For AlAgS2 (P3m1), the share of Al replaced by Ga is varied until the density is 4.748 g/cm³ within 0.040 g/cm³. All runs use r2SCAN in the unnamed plane-wave code. Calculations can be run at 0, 33.3, 66.7 and 100 % only.

A first run at 66.7 % yields 5.046 g/cm³. The result lies above the target, and a single run gives no direction. The run at 100 % gives 5.314 g/cm³. The last two runs, joined by a straight line, put the target at about 30 %. The run at 33.3 %, nearest available, gives 4.775 g/cm³. This meets the target within the tolerance. The search ends after three runs.